**Target shear modulus among crystals of space group Cm**

Which of 8 crystals of space group Cm has a shear modulus of 36.4 GPa, within 4.0 GPa? Shear modulus is calculated for one candidate at a time with PET-OMat-S in UPET. Table: mean nearest-neighbour distance per candidate, from earlier calculations.

| candidate | mean nearest-neighbour distance (Å) |
|---|---|
| In6PN5 | 2.2141 |
| SiSn11 | 2.7962 |
| Ba4Y2ScGaSe10 | 2.7826 |
| SiC11 | 1.5675 |
| GaIn4Sb2As3 | 2.6510 |
| Fe2NiPdB2 | 2.1013 |
| SiGe2Sn3N8 | 1.9810 |
| Zn3Al3As2PS3 | 2.3643 |

Among crystals of space group Cm, a larger mean nearest-neighbour distance has mostly gone with a lower shear modulus in earlier results, and the search uses this.

SiC11 is calculated first. Result: 354.2 GPa. The result exceeds the target. The next choice, Ba4Y2ScGaSe10, has a larger mean nearest-neighbour distance of 2.7826 Å and gives 16.4 GPa. A straight line through the last two results puts the target at a mean nearest-neighbour distance of about 2.7107 Å. Of the candidates left, GaIn4Sb2As3 comes nearest, at 2.6510 Å, and it gives 23.7 GPa. Fitting a straight line to the last two points gives a mean nearest-neighbour distance of about 2.4221 Å. Zn3Al3As2PS3, at 2.3643 Å, is the nearest match left. It yields 37.5 GPa. This crystal fits the search, which ends after four runs.